## Screening of crystals of space group P2/m for a chosen formation energy

Calculations with r2SCAN (unnamed code) were run on one candidate after the other to find which of 9 crystals of space group P2/m has a formation energy of −0.734 eV/atom, with a tolerance of 0.080 eV/atom.

Each candidate's mean nearest-neighbour distance has been obtained in earlier calculations. The values are summarised in the following table.

| candidate | mean nearest-neighbour distance (Å) |
|---|---|
| SiGe3O8 | 1.83 |
| NbMo3 | 2.75 |
| SiGeSn2O8 | 1.88 |
| FeRuTe4 | 2.58 |
| Zr2HfN3 | 2.26 |
| ZrHf3S8 | 2.52 |
| Ta5Nb | 2.85 |
| ZrHf3O8 | 2.09 |
| ZrHf3Se8 | 2.64 |

Among crystals of space group P2/m, a larger mean nearest-neighbour distance has mostly gone with a higher formation energy in earlier results, and the choice of candidates follows this trend.

The first candidate is Zr2HfN3, with a calculated formation energy of −1.925 eV/atom. Below target. Next is FeRuTe4, chosen for its larger mean nearest-neighbour distance (2.58 Å), with the result −0.225 eV/atom. Joining the last two results by a straight line gives an estimated mean nearest-neighbour distance of about 2.48 Å, and ZrHf3S8, with 2.52 Å, is the closest candidate left. Its result is −1.728 eV/atom. At the end of the search, no candidate matched. The results so far, combined with the rule that guided the selection, narrow the expected mean nearest-neighbour distance to values between 2.52 Å and 2.58 Å. No candidate left untried falls within these bounds. The closest result, −0.225 eV/atom, was obtained for FeRuTe4 over three runs in total.